**Searching among crystals that contain aluminium for a set value of band gap**

The goal is to find, among 11 crystals that contain aluminium, a crystal with a band gap of 1.61 eV. A deviation of 0.09 eV is accepted. The band gap of each candidate is computed separately with PBEsol in VASP 6.6.1. The candidates and their formation energies, known from earlier calculations, are shown in the table below.

```json
[
  {"candidate": "AlHgW2O8 (C2/c)", "formation energy (eV/atom)": -2.034},
  {"candidate": "Al2GaP3 (I-4m2)", "formation energy (eV/atom)": -0.514},
  {"candidate": "AlGaOs4O8 (F-43m)", "formation energy (eV/atom)": -0.712},
  {"candidate": "AlGaHgSe2 (C2/m)", "formation energy (eV/atom)": -0.446},
  {"candidate": "Ba2TaAlO6 (Fm-3m)", "formation energy (eV/atom)": -3.117},
  {"candidate": "NaZr2AlO6 (Pmm2)", "formation energy (eV/atom)": -2.889},
  {"candidate": "Al4Co2Pt (Cm)", "formation energy (eV/atom)": -0.540},
  {"candidate": "AlAu2 (P6_3/mmc)", "formation energy (eV/atom)": -0.303},
  {"candidate": "Al4Ag (C2/m)", "formation energy (eV/atom)": -0.022},
  {"candidate": "ScAlN2 (Pmc2_1)", "formation energy (eV/atom)": -1.604},
  {"candidate": "AlGaCu2O4 (Pc)", "formation energy (eV/atom)": -1.592}
]
```

For crystals that contain aluminium, earlier results link the formation energy and the band gap. Where the formation energy is higher, the band gap is mostly smaller. This guides the selection.

1. Candidate one is Al4Ag. Its calculated band gap is 0.00 eV.
2. The result falls short of the target. So we choose ScAlN2, whose formation energy is lower at -1.604 eV/atom. Its result is 1.61 eV.

This crystal meets the requirement. The search ends after two runs.